Which of 8 crystals of space group P-6m2 that contain platinum has a phonon-limited resistivity at 300 K of 4.19 μΩ cm, within 0.40 μΩ cm? The phonon-limited resistivity at 300 K is calculated with PBEsol in the unnamed plane-wave code, one candidate at a time.

Earlier calculations give the Fermi velocity of each candidate, as listed in the table below.

```
candidate,mean Fermi velocity (×10⁵ m/s)
Zn3Pt,7.54
CuPt3,4.34
Au3Pt,9.13
PtRh3,3.52
Pt3Ir,3.14
Pd3Pt,2.54
PtRu3,5.00
PtIr3,4.22
```

The choice is guided by earlier results for crystals of space group P-6m2 that contain platinum, in which a higher Fermi velocity mostly comes with a lower phonon-limited resistivity at 300 K.

The search starts with PtIr3, which gives 15.54 μΩ cm. The value exceeds the target, which points to a crystal with a higher Fermi velocity. Au3Pt has 9.13 ×10⁵ m/s, and its calculation gives 4.26 μΩ cm. The search is therefore complete after two runs, and this crystal is the answer.